The aim is the biaxial strain in its plane at which WS2 (single layer) has a work function of 5.572 eV, within 0.010 eV. Runs with PBE in CP2K are used to find it. The available settings are limited to -2, -1, 0, +1 and +2 %.

A first calculation at 0 % yields 5.652 eV. This is too high, and one run does not show which way to go. A second run at -2 % gives 5.512 eV. A linear estimate points to roughly -1.1 %, so the next run is at the nearest setting, -1 %. It gives 5.567 eV. This is within the tolerance. The search ends after three runs.

Below, each run appears in the order in which it was made.

| strain (%) | work function (eV) |
|---|---|
| 0 | 5.652 |
| -2 | 5.512 |
| -1 | 5.567 |